Out of 11 films that contain antimony, we look for a crystal whose minimum direct gap comes to 5.129 eV, allowing 0.070 eV. Its minimum direct gap is computed candidate by candidate with PBEsol in the unnamed code. Before the search begins, it helps to recall the mean nearest-neighbour distance of each candidate, which earlier calculations have already provided. These values are given in the following table.

```
candidate          crystal structure    film  mean nearest-neighbour distance (Å)
GaCdSbSe(11-20)                  R3m   6.5 Å                                2.531
AlGa4Sb5(11-20)                  R3m   4.3 Å                                2.607
GaIn4Sb5(11-20)                  R3m   9.1 Å                                2.762
KSbO3(10-11)                     R-3  18.2 Å                                2.103
RbSbF6(11-20)                    R-3  15.5 Å                                2.034
NaSb(001)                     P2_1/c  11.0 Å                                3.022
Ga3Sb2As(110)                 Cmc2_1   4.1 Å                                2.474
ThSbTe(100)                   P4/nmm   8.8 Å                                3.114
K2HfSb2S6(10-10)                 P-3  17.6 Å                                2.608
Ga3In2Sb5(11-20)                 R3m   4.4 Å                                2.660
AlGaIn3Sb5(11-20)                R3m   4.5 Å                                2.698
```

Since earlier results for films that contain antimony show that a larger mean nearest-neighbour distance mostly goes with a smaller minimum direct gap, the mean nearest-neighbour distance of each candidate serves as a guide in choosing which one to try. The search begins with KSbO3(10-11), which yields 2.511 eV. Because the last value is too low, the next candidate should have a smaller mean nearest-neighbour distance. RbSbF6(11-20), at 2.034 Å, is chosen and yields 5.089 eV. With that, the search is over, since this crystal matches the target within the tolerance after two runs.